Locating the biaxial strain in its plane at which MoTe2 (single layer) attains a prescribed band gap

Calculations with PW91 in GPAW are used to determine the biaxial strain in its plane at which MoTe2 (single layer) attains a band gap of 0.958 eV, to within 0.030 eV. Runs are possible at no settings other than 0, +1.5, +3 and +6 %, so the question can be answered only to within the spacing of this set.

The search opens with a run at 0 %, which gives 1.064 eV. The search began at an end of the available settings, where the result proved too high. With every remaining option on the opposite side, the natural next step was +3 %, and it produced 0.855 eV. A linear estimate from the last two results places the target at about +1.5 %, so the next run is made at +1.5 %, the closest setting available, and gives 0.952 eV. The run at +1.5 % gives 0.952 eV, which lies within the tolerance, so +1.5 % is the answer.

Taken together, the runs form the sequence set out in the following table.

```json
[
  {"strain (%)": 0, "band gap (eV)": 1.064},
  {"strain (%)": 3, "band gap (eV)": 0.855},
  {"strain (%)": 1.5, "band gap (eV)": 0.952}
]
```